# Matching a set value of density in a screen of crystals of two elements

The search concerned 10 crystals of two elements. A density of 6.424 g/cm³, with a tolerance of 0.300 g/cm³, was to be found, and the candidates were calculated one at a time at the MACE-MPA-0 level with MACE 0.3.16.

The mean atomic mass was available for every candidate in advance and is tabulated below.

```
candidate          mean atomic mass (u)
Sb2Te3 (Immm)                     125.3
CuP2 (P2_1/c)                      41.8
TaP (I4_1md)                      106.0
Ge5Sn3 (P-43m)                     89.9
CoPt (Pmma)                       127.0
FeNi2 (CdI2 type)                  57.7
In2Co (Fddd)                       96.2
Mn2Ni5 (Immm)                      57.6
HgCl2 (I-42d)                      90.5
TiCu (CsCl type)                   55.7
```

The selection is guided by earlier results for crystals of two elements, in which a higher mean atomic mass mostly went with a higher density.

A first calculation for FeNi2 gave 8.501 g/cm³. Since the last result was too high, a candidate with a lower mean atomic mass was taken. For CuP2 (41.8 u), 4.285 g/cm³ was obtained. A linear estimate from the last two results placed the target at a mean atomic mass of about 49.9 u. The nearest candidate left was TiCu (55.7 u), which gave 6.337 g/cm³. The target of 6.424 g/cm³ is thus met within the tolerance, and the search is concluded after three runs.